The question was at which strain along [1-100] under uniaxial stress the mean nearest-neighbour distance of HfTiN2 (P3m1) reaches 2.1619 Å, within 0.0005 Å. I answered it with PBEsol calculations in VASP 6.6.1. Runs are possible at -1, -0.5, 0, +0.5 and +1 % and at no setting in between.

At +1 %, the first result was 2.1673 Å. With the current value too high, and given that stretching a crystal usually moves its atoms apart, the sensible next step was +0.5 %. It produced 2.1671 Å. Moving further in the same direction, to -0.5 %, gave 2.1618 Å. That was close enough, so the search ended after three runs. An interpolation between the runs places exactly 2.1619 Å at about -0.481 %.